The aim is to find the biaxial strain in the (11-20) plane at which the minimum direct gap of AlGaO3 (R3m) reaches 2.929 eV, within 0.009 eV. This is determined by a series of PBEsol calculations in Quantum ESPRESSO. Calculations are available only at the following settings: -1.6, -0.8, 0, +0.8 and +1.6 %.

The first run, at −0.8 %, gives 3.023 eV. The value is too high. Since one run alone does not indicate the direction, a further calculation is performed at −1.6 %. It yields 3.061 eV. Since the last change led away from the target, 0 %, on the other side, is tried next and gives 2.981 eV. Drawing a straight line through the two most recent points, one expects the target at roughly +1.04 %. The run at +0.8 %, the nearest available setting, gives 2.934 eV. This is within the tolerance around the target, and no further runs are needed. The search required four runs in total.